**Search over thickness of a hydrogen-capped film with (110) faces for a wanted electron affinity in SiC (zinc blende)**

For SiC (zinc blende), find the thickness of a hydrogen-capped film with (110) faces that gives an electron affinity of 2.5 eV, within 0.1 eV. Method PBE+D3(BJ), program GPAW. Relaxation of the structures was done earlier, with PBE. Runs are possible only at 4.6, 7.7, 10.8 and 13.9 Å.

Run 1, at 13.9 Å, gives 3.4 eV. Since the first run already sat at an end of the range and came out too high, the search can only move the other way. 7.7 Å gives 3.0 eV. The last step helped but fell short, so 4.6 Å is next, giving 2.5 eV. This is within tolerance, and the search ends after three runs.